Goal: find, among 10 films that contain silicon, a crystal whose ionisation energy is within 0.1 eV of 3.8 eV. The ionisation energy of each candidate is calculated separately with PBEsol in VASP 6.6.1. The table below lists the band gap of every candidate, taken from earlier calculations.

```
candidate	crystal structure	film	band gap (eV)
Th5Si5Se4O16(110)	–	13 Å, Se at the surface	1.6
SrCaSi(001)	Pnma	18.0 Å	0.3
SiGe3(10-10)	P6_3mc	13.7 Å, H-capped	0.6
Si5S2O8(001)	–	9 Å, S at the surface	2.9
K2SiF6(110)	Fm-3m	5.7 Å	6.9
Y2Si2O7(110)	C2/m	16.1 Å	4.3
Si2CN4(100)	Aea2	13.8 Å	3.7
SiGeSn(100)	C2/m	18.6 Å, H-capped	0.2
SiSn(110)	zinc blende	6.4 Å, H-capped	1.4
Mg3BeSi2(111)	–	15 Å, Be at the surface	0.2
```

The search draws on a trend seen earlier for films that contain silicon: a larger band gap mostly comes with a higher ionisation energy.

1. First, SrCaSi(001) is calculated. Its ionisation energy is 2.5 eV.
2. Too low. Next is Th5Si5Se4O16(110), whose band gap is larger at 1.6 eV. Result: 5.5 eV.
3. A linear estimate from the last two results points to a band gap near 0.9 eV. The closest remaining candidate is SiGe3(10-10), at 0.6 eV, with 4.3 eV.

Based on the results so far and the search rule, the wanted crystal should have a band gap between 0.3 eV and 0.6 eV. None of the untried candidates lies in this range. The closest result was that of SiGe3(10-10), at 4.3 eV.